# Mean nearest-neighbour distance of MgSiN2 (Pna2_1) as a function of thickness of a film with (010) faces

At which thickness of a film with (010) faces does the mean nearest-neighbour distance of MgSiN2 (Pna2_1) reach 1.780 Å, within 0.002 Å? Calculations with PET-OMat-S in UPET answer this. Values are available at 6.5, 9.7, 13 and 16.2 Å. Other settings have no entries.

The search begins at 9.7 Å, with a result of 1.800 Å. The result is above the target. A second run at 13 Å shows the direction. It gives 1.809 Å. Wrong direction. A run at 6.5 Å, on the other side, gives 1.781 Å. This is within the tolerance. The search ends here.